# Among crystals of three elements, one crystal with the wanted band gap

This search covers 11 crystals of three elements. The target is a band gap of 1.8 eV, within 0.1 eV, calculated with PBEsol+D3 in GPAW 26.7.0 for one candidate at a time. Structural relaxation had been carried out earlier with PBE+D3(BJ), not with the method of these calculations. Known values of the mean atomic mass for the candidates are as follows.

```json
[
  {"candidate": "SbI3F8", "structure": "P-1", "mean atomic mass (u)": 54.54},
  {"candidate": "GaIn3S4", "structure": "P3m1", "mean atomic mass (u)": 67.80},
  {"candidate": "Sb3As5O12", "structure": "P1", "mean atomic mass (u)": 46.59},
  {"candidate": "BPO4", "structure": "I222", "mean atomic mass (u)": 17.63},
  {"candidate": "CdHgBr4", "structure": "C2/m", "mean atomic mass (u)": 105.44},
  {"candidate": "Sb4Se3S3", "structure": "Pmc2_1", "mean atomic mass (u)": 82.01},
  {"candidate": "ZnPbTe2", "structure": "P-6m2", "mean atomic mass (u)": 131.94},
  {"candidate": "MgB2Br8", "structure": "P-3m1", "mean atomic mass (u)": 62.29},
  {"candidate": "Al2SeS", "structure": "P-6m2", "mean atomic mass (u)": 41.25},
  {"candidate": "Ga2SbAs", "structure": "P4mm", "mean atomic mass (u)": 84.03},
  {"candidate": "BPS4", "structure": "I222", "mean atomic mass (u)": 28.34}
]
```

For crystals of three elements, previous results indicate that the band gap is mostly smaller where the mean atomic mass is higher. Candidates are chosen accordingly.

First, ZnPbTe2 is calculated, giving 0.3 eV. As the value is below the target, Ga2SbAs is tried next, having a lower mean atomic mass (84.03 u). It yields 0.0 eV. Against the rule of thumb, Ga2SbAs lies further from the target. Other factors besides the mean atomic mass evidently play a part, and the search goes on. Since the result is too low, Al2SeS is chosen next for its lower mean atomic mass of 41.25 u. The result is 1.2 eV. From a straight line through the last two points, a mean atomic mass of about 19.86 u is expected to meet the target. BPO4 comes closest at 17.63 u and gives 5.9 eV. The result exceeds the target, so the search turns to a higher mean atomic mass. With BPS4, whose mean atomic mass is 28.34 u, the value is 1.8 eV. This lies within the tolerance of the target, and the crystal is the one looked for. The search ends after five runs.